Required strain along [0001] under uniaxial stress for a given density of LuSnPBr (R3m)

I need the strain along [0001] under uniaxial stress at which LuSnPBr (R3m) has a density of 6.015 g/cm³, with a tolerance of 0.006 g/cm³. To find it I ran rVV10 calculations in the unnamed plane-wave code at several settings. I can run the calculation at -1.5, -0.75, 0, +0.75 and +1.5 % and at no other setting.

My first setting was +0.75 %, which gives 5.955 g/cm³. It is known that stretching a crystal usually lowers its density. The value I have is too low, so I stepped to -0.75 % on the appropriate side and obtained 6.015 g/cm³. This value is acceptable, and I stopped the search.